Searching crystals that contain hafnium for a target volume per atom

We searched 13 crystals that contain hafnium for one with a volume per atom of 21.35 Å³, within 1.00 Å³. Each candidate was calculated in turn with PBE in VASP. The table lists the mean atomic mass of each candidate, which was already known.

| candidate | structure | mean atomic mass (u) |
|---|---|---|
| Hf2MnS3 | P6/mmm | 84.7 |
| Hf3Ta2F | P6/mmm | 152.7 |
| ZrHf2Ge3 | P4mm | 111.0 |
| Hf3CrF | Pm-3m | 121.3 |
| Hf3H8 | P6/mmm | 49.4 |
| HfGa2As2 | P6mm | 93.6 |
| Sr3HfW | Pm-3m | 125.0 |
| La3Hf2O3 | R-3m | 102.7 |
| HfC | Pc | 95.3 |
| KHf3O2 | P-3m1 | 101.1 |
| HfSi2N2 | P-3m1 | 52.5 |
| Ca3HfI | Pm-3m | 85.1 |
| Hf4Br | P4/mmm | 158.8 |

Among crystals that contain hafnium, a higher mean atomic mass mostly goes with a larger volume per atom, according to earlier results. This trend guided the search.

The first candidate is HfC. Its volume per atom is 12.55 Å³. The result falls short of the target. Sr3HfW, with its higher mean atomic mass of 125.0 u, gives 38.77 Å³. A straight line through the last two results points to a mean atomic mass near 105.3 u. The nearest candidate left is La3Hf2O3 (102.7 u), and it gives 20.79 Å³. This crystal meets the target of 21.35 Å³, and the search ends.